### Tuning the volume per atom of Si3Ge3N8 (Pm) through the strain along [001] under uniaxial stress

We ask at which strain along [001] under uniaxial stress the volume per atom of Si3Ge3N8 (Pm) reaches 11.18 Å³ within 0.01 Å³, and answer this with PET-OMAD-S+D3(BJ) calculations in UPET 0.3.1. We compute this quantity only at -3, -2, -1 and 0 %.

The first run, at 0 %, gives 11.26 Å³. Because stretching a crystal usually gives it more volume and the present value is too high, we choose −2 % as the next setting. It gives 11.16 Å³. The runs at −2 % and 0 % enclose the target. A run at −1 %, in between, gives 11.21 Å³. Between −2 % and −1 %, two adjacent settings, the result passes through the target of 11.18 Å³ without either run landing within the tolerance. The better of the two is −2 %, at 11.16 Å³. A linear estimate puts the crossing at roughly −1.6 %.